## Screening crystals that contain zirconium by effective electron mass

Which of these 14 crystals that contain zirconium reaches an effective electron mass of 0.37 mₑ, within 0.06 mₑ? We find out by running PBEsol in VASP 6.6.1 on one candidate after another.

The table lists the band gap of each candidate, as known from earlier calculations.

| candidate | structure | band gap (eV) |
|---|---|---|
| La2ZrPbO6 | R32 | 1.8 |
| Ba3ZrHf2O9 | P4/mmm | 3.3 |
| Li2ZrSeO6 | R3 | 2.3 |
| Mg2ZrSnO6 | Fm-3m | 0.9 |
| Zr3Hf3Si2O16 | F222 | 3.8 |
| Zr2AlTlO6 | Amm2 | 2.7 |
| Ba2ZrHf2TiPb2O12 | Fmmm | 2.8 |
| ZrGeO4 | Pc | 3.5 |
| ZrS2 | Pca2_1 | 0.8 |
| ZrWMoO8 | Cm | 2.8 |
| ZrCdAu6Se4S2 | P1 | 0.4 |
| Zr2HfSiO8 | P-4m2 | 1.8 |
| BaZrHfPbO6 | Pmm2 | 3.3 |
| Zr2Si2GeSnN8 | Pm | 1.5 |

Among crystals that contain zirconium, a larger band gap mostly goes with a larger effective electron mass, according to earlier results. That helps us pick the next candidate.

Starting with ZrGeO4, we get 0.94 mₑ. The value is too high. Going to a smaller band gap, the next candidate is Li2ZrSeO6 at 2.3 eV, giving 0.86 mₑ. Too high, so we move to a smaller band gap and try Zr2Si2GeSnN8 (1.5 eV), which gives 0.37 mₑ. Close enough to 0.37 mₑ. This crystal is the one we were after.